Using r2SCAN in the unnamed code, we looked for the biaxial strain in the (001) plane at which the band gap of AlInCu2O4 (C2/m) comes to 1.249 eV, allowing a deviation of 0.005 eV. The available runs are restricted to -1, -0.5, 0, +0.5 and +1 %, and intermediate settings were not computed.

A first calculation at 0 % yields 1.282 eV. As the result is too high and the direction is not yet known, a second run at −0.5 % followed, giving 1.306 eV. A straight line through the last two runs reaches the target at about +0.69 %. The nearest available setting is +0.5 %, which gives 1.251 eV. With this the target of 1.249 eV is met within the tolerance, and the search is complete.